# Tuning the onset of strong absorption of Al3B3SbP2N3 (P31m) by changing the biaxial strain in the (0001) plane

In this example we wanted to know at which biaxial strain in the (0001) plane the onset of strong absorption of Al3B3SbP2N3 (P31m) reached 2.82 eV, within 0.01 eV. We answered this with r2SCAN calculations in VASP 6.6.1. We could only run calculations at -0.75, 0, +0.75 and +1.5 %, so we limited the search to these settings.

The first run, at 0 %, gave 2.84 eV.

We were above the target and did not yet know the direction, so we tested −0.75 %. The result was 2.86 eV.

The last two runs defined a straight line, which met the target at about +0.75 %. We chose +0.75 % as the nearest setting, and it gave 2.82 eV.

Since this was close enough to the target of 2.82 eV, no further runs were needed.